Which of 9 crystals that contain titanium has a band gap of 2.944 eV, within 0.100 eV? To find out, the band gap was calculated for one candidate after another with MS2 in GPAW 26.7.0. The geometries come from an earlier relaxation with PBEsol.

The mean atomic mass of each candidate is already known and is listed in the table below.

```
candidate   structure  mean atomic mass (u)
TiO2           P3_221                 26.62
TiZn3      Cu3Au type                 61.00
Ba2TiSnO6      P4/mmm                 53.72
TiPdSi2        Pmc2_1                 52.61
KLaTi2O6        Fm-3m                 36.97
SrTiSi2        Pmc2_1                 47.91
HfTiSn2O8         P-1                 49.31
TiTaGe2          Pmm2                 93.52
ZrTiO4           C2/m                 33.85
```

Among crystals that contain titanium, previous results show that the band gap is mostly smaller where the mean atomic mass is higher, so the choice was guided by the mean atomic mass.

The first candidate is TiTaGe2, and its band gap comes out as 0.000 eV. As this is too low, a crystal with a lower mean atomic mass was needed, and TiPdSi2, at 52.61 u, gives 0.000 eV. The result falls short of the target, so ZrTiO4 was chosen for its lower mean atomic mass (33.85 u). It gives 3.575 eV. Based on a straight line through the last two results, the mean atomic mass needed is about 37.16 u. The closest remaining candidate is KLaTi2O6 (36.97 u), giving 2.200 eV. The closest result obtained was 3.575 eV, for ZrTiO4. According to the trend in the results and the guiding rule, a mean atomic mass between 33.85 u and 36.97 u would be needed, but no candidate left to try had a value in that range, and so the search was brought to an end at this point.